Matching a target band gap within crystals of space group P6_3/m

Question: which of 8 crystals of space group P6_3/m reaches a band gap of 4.84 eV, within 0.20 eV? I answer it one calculation at a time, with HSE06@PBE in GPAW. I relaxed all crystal structures with PBE before these calculations.

Known mean atomic mass for all candidates:

| candidate | mean atomic mass (u) |
|---|---|
| Li2CO3 | 12 |
| LaCl3 | 61 |
| SiP2O7 | 20 |
| SiSb2O7 | 38 |
| SiAs2O7 | 29 |
| Si3N4 | 20 |
| Sr3GaN3 | 54 |
| Sr3AlN3 | 47 |

Earlier results for crystals of space group P6_3/m show that those with a higher mean atomic mass mostly have a smaller band gap. I use this to choose candidates.

Starting with SiP2O7: 7.88 eV. That is above the target. Next is SiSb2O7, with a higher mean atomic mass of 38 u. Result: 3.45 eV. Linear estimate: the target lies near a mean atomic mass of 32 u. The closest remaining candidate is SiAs2O7 (29 u), which gives 4.83 eV. This crystal meets the target. Done after three runs.